Searching over the strain along [001] under uniaxial stress to reach a target mean nearest-neighbour distance for Al5AsP4 (I-4)

The task was to find the strain along [001] under uniaxial stress that brought the mean nearest-neighbour distance of Al5AsP4 (I-4) to 2.3874 Å, within 0.0006 Å. Each run was a PET-MAD-S 1.6 calculation done in UPET 0.3.1. We could only run calculations at -2.4, -1.2, 0, +1.2 and +2.4 %, so we limited the search to these settings.

We started at 0 % and got 2.3802 Å. We were too low at this stage. Since stretching a crystal usually moves its atoms apart, we moved to +1.2 %, on the side that should correct this. That run gave 2.3837 Å.

From the last two points, a straight line gave about +2.5 % for the target. The nearest available setting was +2.4 %. It gave 2.3875 Å. The value lay within the tolerance, and the search was complete after three runs.

The table below lists all the runs described above, in the order in which they were made.

```
strain (%)	mean nearest-neighbour distance (Å)
0	2.3802
1.2	2.3837
2.4	2.3875
```